We search 12 films that contain arsenic for one with an ionisation energy of 5.25 eV, within 0.05 eV. One candidate at a time is calculated with r2SCAN+rVV10 in VASP 6.6.1. Before these calculations, the structures had been relaxed with PBEsol, which is a different method. Each candidate's band gap is known from earlier calculations. The values are:

\begin{tabular}{lrrr}
\hline
candidate & crystal structure & film & band gap (eV) \\
\hline
GaAs(110) & – & 10 Å, As at the surface & 1.010 \\
AlGaInAs3(11-20) & P3m1 & 4.1 Å & 1.937 \\
InAs(110) & – & 9 Å, As at the surface & 1.163 \\
Ga5Sb2As3(110) & – & 10 Å, Sb at the surface & 0.532 \\
Ga2In2SbAsP2(11-20) & – & 8 Å, Sb at the surface & 1.508 \\
BaZnAsF(100) & P4/nmm & 8.4 Å & 1.343 \\
Ga2AsN(11-20) & P3m1 & 3.6 Å & 2.344 \\
In5As2P3(110) & – & 10 Å, As at the surface & 1.137 \\
Al3InBi3As(010) & Cm & 8.9 Å & 0.807 \\
Cd2As2O7(110) & C2/m & 5.5 Å & 2.645 \\
Ga5Sb4As(010) & Cm & 8.5 Å & 0.841 \\
Al5As3P2(100) & I-4m2 & 4.0 Å & 2.264 \\
\hline
\end{tabular}

The choice is guided by earlier results for films that contain arsenic. In these, the crystals with a larger band gap mostly also have a higher ionisation energy.

The first calculation is for InAs(110) and gives 5.16 eV. To raise the result, we choose a larger band gap. The candidate BaZnAsF(100) (1.343 eV) gives 3.76 eV. BaZnAsF(100) gives a result further from the target, although the rule of thumb suggested otherwise. Other factors besides the band gap play a role. The search continues. To raise the result, we choose a larger band gap. The candidate Ga2AsN(11-20) (2.344 eV) gives 5.54 eV. From the last two results, a straight line points to a band gap near 2.181 eV. Al5As3P2(100) is nearest among those left, with 2.264 eV, and gives 5.95 eV. Here the rule of thumb fails. The result for Al5As3P2(100) moved away from the target, so the band gap is not the whole story. We keep searching. To lower the result, we choose a smaller band gap. The candidate AlGaInAs3(11-20) (1.937 eV) gives 5.56 eV. Linear estimate from the last two results: band gap about 1.677 eV. The nearest remaining candidate, Ga2In2SbAsP2(11-20) at 1.508 eV, gives 5.25 eV. The result lies within the tolerance around the target, which makes this crystal the answer to the search.